# Picking one of the films that contain mercury by its ionisation energy

We look for a crystal with an ionisation energy of 5.175 eV, within 0.030 eV. There are 14 films that contain mercury to choose from. Each candidate is calculated on its own, with LDA in CP2K. The structures used here come from an earlier relaxation with PBEsol, which is another method.

Here is the band gap for each candidate, taken from earlier calculations.

```
candidate           crystal structure                    film  band gap (eV)
Hg5Ge3Pb2S5(11-20)                  –  9 Å, Pb at the surface           0.51
Zn3Hg2S5(11-20)                     –   8 Å, S at the surface           1.48
Zn2HgTe3(11-20)                  P3m1                   4.4 Å           1.99
Hg5Si2Ge3S5(11-20)                  –  9 Å, Si at the surface           0.45
Cd3HgTe4(010)                      Cm                   6.9 Å           1.69
Zn3Hg2TeS4(11-20)                   –  8 Å, Te at the surface           1.52
MnHgTeSe(11-20)                  P3m1                   4.4 Å           0.68
Ga2HgSe2(010)                       –  9 Å, Se at the surface           0.72
CdHg4Te5(11-20)                   R3m                   4.6 Å           1.61
Zn2Hg3Te4Se(11-20)                R3m                   8.8 Å           1.09
Ga10Hg5Te4Se6(010)                  –  9 Å, Te at the surface           0.45
Hg5Se2S3(11-20)                   R3m                   8.5 Å           0.77
ZnHg4Te4Se(11-20)                 R3m                   9.0 Å           0.82
Hg5Ge3Sn2S5(11-20)                  –  9 Å, Sn at the surface           0.49
```

Earlier results for films that contain mercury show a pattern. Those with a larger band gap mostly have a higher ionisation energy. This guides our choice.

The first candidate is Zn2HgTe3(11-20). The calculation gives 5.400 eV.

The value is above the target. So the next crystal should have a smaller band gap. Cd3HgTe4(010) has 1.69 eV, and it gives 5.536 eV.

With Cd3HgTe4(010), we are further from the target than before. The rule of thumb is not exact, and the band gap is not the whole story. We continue. Since the value is above the target, I choose Zn2Hg3Te4Se(11-20), whose band gap is smaller at 1.09 eV. Its result is 5.230 eV.

A straight line through the last two results reaches the target at a band gap of about 0.98 eV. The nearest remaining candidate is ZnHg4Te4Se(11-20), with 0.82 eV. We get 5.159 eV.

This matches the target of 5.175 eV. The search ends here.